**Searching among crystals of four elements for a wanted band gap**

This section searches 9 crystals of four elements for one with a band gap of 0.99 eV. A deviation of 0.10 eV is allowed. Each candidate is calculated separately with r2SCAN in GPAW. Earlier calculations provide the formation energy of all candidates. These values are listed below.

| candidate | structure | formation energy (eV/atom) |
|---|---|---|
| Mg2ZnCdSe4 | Cm | -1.128 |
| HfCd4SnO8 | P2/m | -1.919 |
| InCuSeS | P-4 | -0.605 |
| CoPd3Pt4Si8 | Pm | -0.567 |
| RuPbAsP | P3m1 | 0.019 |
| SrHf2PbO6 | P4/mmm | -3.162 |
| ZnAu2SnS4 | I-4 | -0.338 |
| TiTaNbN3 | Amm2 | -1.389 |
| SnPbB2O6 | R-3 | -2.148 |

Among crystals of four elements, a higher formation energy mostly goes with a smaller band gap. This is known from earlier results. It helps us choose the next candidate.

The first candidate is SrHf2PbO6. Its band gap comes out as 3.69 eV. The value lies above the target. A crystal with a higher formation energy is therefore next. This is TiTaNbN3, at -1.389 eV/atom. The result is 0.00 eV. The last two results define a straight line. On this line, the target lies at a formation energy of about -1.865 eV/atom. The next candidate is HfCd4SnO8, with -1.919 eV/atom. It gives 1.53 eV. After three runs, no matching crystal was found. The search rule and the earlier results set the expected formation energy between -1.919 eV/atom and -1.389 eV/atom. However, no untried candidate has a formation energy in this interval. The nearest result belongs to HfCd4SnO8, with a value of 1.53 eV.